At what biaxial strain in the (0001) plane does the band gap of Zn2GeSnO6 (R3) reach 3.36 eV within 0.02 eV? Runs with HSE06@PBE in GPAW 26.7.0 settle this. All structures were first relaxed with PBEsol and then used for these calculations. Calculations are available only at -1.6, -0.8, 0, +0.8 and +1.6 %, so the answer must be chosen from these settings.

The search begins at +1.6 % with a value of 3.05 eV. The opening run, at the outermost setting, returned a value that is too low. The remaining candidates all lie on one side of it, so +0.8 % follows, with a result of 3.13 eV. The last two points, joined by a straight line, meet the target at roughly -1.50 %. The closest available setting is -1.6 %, with a result of 3.36 eV. With this result inside the tolerance, the search stops.